Using PBE in the unnamed code, we went through 10 crystals that contain magnesium one candidate at a time, looking for one with a shear modulus of 76.09 GPa, within 3.00 GPa. Earlier calculations give the formation energy for every candidate, as summarised in the following table.

```json
[
  {"candidate": "Ca2MgGe2Pb", "structure": "P-4m2", "formation energy (eV/atom)": -0.2771},
  {"candidate": "MgSnO3", "structure": "R-3", "formation energy (eV/atom)": -2.0554},
  {"candidate": "MgZnO2", "structure": "P3m1", "formation energy (eV/atom)": -2.0244},
  {"candidate": "LaMg", "structure": "CsCl type", "formation energy (eV/atom)": -0.1197},
  {"candidate": "MgZnSi2O6", "structure": "R3", "formation energy (eV/atom)": -2.4009},
  {"candidate": "Mg3Zn3N4", "structure": "P2/m", "formation energy (eV/atom)": -0.2820},
  {"candidate": "Mg3Zn2O5", "structure": "Immm", "formation energy (eV/atom)": -2.1202},
  {"candidate": "MgSiO3", "structure": "R-3", "formation energy (eV/atom)": -2.6844},
  {"candidate": "Mg2HfSiO6", "structure": "R3", "formation energy (eV/atom)": -2.8507},
  {"candidate": "MgSiO3", "structure": "C2/m", "formation energy (eV/atom)": -2.7504}
]
```

In earlier results for crystals that contain magnesium, candidates with a higher formation energy mostly had a lower shear modulus, so we let the formation energy steer the search.

The first candidate is MgZnO2, with a shear modulus of 44.48 GPa.

The value lies below the target, so we move to Mg2HfSiO6, whose lower formation energy of −2.8507 eV/atom should help. It gives 88.27 GPa.

A linear estimate from the two latest results points to a formation energy around −2.6209 eV/atom, and MgSiO3 (R-3) (−2.6844 eV/atom) is the nearest candidate still left. It gives 117.02 GPa.

Contrary to the rule of thumb, MgSiO3 (R-3) takes us further from the target. The formation energy evidently does not decide everything, and the search goes on. To bring the result down, we pick a crystal with a higher formation energy, namely MgSnO3 (−2.0554 eV/atom), and obtain 73.26 GPa.

That result lies within the tolerance, which makes this crystal the one sought. The search took four runs in total.